Using PBE in VASP, I looked for the share of Y replaced by La at which the volume per atom of Y3ScO6 (R3) equals 14.5 Å³ to within 0.1 Å³. The settings available to me were limited to 0, 33.3, 66.7 and 100 %.

I began with 0 %, which gives 14.0 Å³.

Because I had started at an extreme setting and fallen short, there was only one direction left to go. I moved to 33.3 % and obtained 14.5 Å³.

This is within the tolerance, so the search is over.